Among 10 crystals of three elements, we look for a mean nearest-neighbour distance of 1.70 Å, within 0.03 Å. Calculations with HSE06 in VASP test the candidates one after another.

For every candidate, the mean atomic mass is known in advance:

| candidate | structure | mean atomic mass (u) |
|---|---|---|
| SrBiO3 | C2/m | 69 |
| Zn5CdO6 | R32 | 45 |
| InAgO2 | P6_3/mmc | 64 |
| HfSiO4 | I4_1/amd | 45 |
| LiTaO3 | cubic perovskite | 47 |
| RbCdF3 | cubic perovskite | 51 |
| NaAsSe2 | R3m | 64 |
| Mg3BN3 | P4/mmm | 18 |
| MgZn2O3 | P-3m1 | 34 |
| ZnSiO3 | Amm2 | 28 |

For crystals of three elements, earlier results help. When the mean atomic mass is higher, the mean nearest-neighbour distance is mostly larger as well. The choice follows this trend. Candidate one is Zn5CdO6. Its calculated mean nearest-neighbour distance is 2.00 Å. That is too high. So a crystal with a lower mean atomic mass comes next: ZnSiO3, whose mean atomic mass is 28 u. It gives 1.70 Å. The result matches 1.70 Å within the tolerance. The search among the crystals stops here.